Calculations with PBEsol in VASP were used to determine the strain along [001] under uniaxial stress for which AlRu (CsCl type) reaches a uniaxial stress of −4.10 GPa, within 0.40 GPa. Calculations are available only at -1.6, -0.8, +0.8 and +1.6 %, so the answer is limited to these settings.

At +1.6 %, the starting point, the result is 3.80 GPa. Given that more stretching needs more tensile stress, a value that is too high points toward +0.8 %, and the run there gave 1.93 GPa.

A linear estimate from the last two runs points to about −1.78 %. We used −1.6 %, as near to this as possible, and found −4.07 GPa. The target is reached at −1.6 %, with a value of −4.07 GPa, after three runs.